## Tuning the formation energy of ZnSnP2 (I-42d) through the share of P replaced by Sb

Using PET-OMAD-S in UPET 0.3.1, we search for the share of P replaced by Sb that gives ZnSnP2 (I-42d) a formation energy of −0.08 eV/atom, within 0.01 eV/atom. The choice is limited to 0, 25, 50, 75 and 100 %, because runs were possible only at these settings.

A first run at 75 % results in −0.05 eV/atom. The value is too high. Since a single run does not show the direction, a second run follows at 50 %, giving −0.08 eV/atom. The difference from the target is within the tolerance, and the search was complete after two runs.